I was looking for one among 8 films with (001) faces with a surface energy of 2.04 J/m², to within 0.10 J/m². Each candidate was calculated in turn in SIESTA 5.4.2 using PW91. Values of mean nearest-neighbour distance for all candidates were available from earlier calculations, as follows:

```
candidate,crystal structure,film,mean nearest-neighbour distance (Å)
MgO(001),rock salt,8.4 Å,2.13
WMo2(001),Fmmm,13.3 Å,2.70
Cr3S4(001),C2/m,16.2 Å,2.33
ZnS2(001),Pa-3,6.0 Å,2.23
PtSi(001),Pnma,6.0 Å,2.43
TiW4(001),C2/m,8.2 Å,2.61
BaO2(001),I4/mmm,6.9 Å,1.91
NiCu2(001),I4/mmm,21.1 Å,2.50
```

Among films with (001) faces, earlier results showed mean nearest-neighbour distance and surface energy mostly rising together: a larger mean nearest-neighbour distance usually meant a higher surface energy. This guided the choice.

The first candidate was ZnS2(001), and its surface energy came out as 0.24 J/m². Since the value was too low, I went for TiW4(001), with a larger mean nearest-neighbour distance of 2.61 Å. It came out at 3.85 J/m². The last two points, on a straight line, pointed to a mean nearest-neighbour distance of about 2.42 Å. Among the remaining crystals, PtSi(001) with 2.43 Å was closest. It gave 1.51 J/m². Joining the last two results with a straight line gave about 2.47 Å for the mean nearest-neighbour distance needed. I picked NiCu2(001) (2.50 Å), the nearest one left, and got 1.84 J/m². After four runs, I stopped the search with nothing found. The target was 2.04 J/m². The results and the search rule put the wanted mean nearest-neighbour distance between 2.50 Å and 2.61 Å, and no candidate left untried had a mean nearest-neighbour distance there. The nearest we got was NiCu2(001), with 1.84 J/m².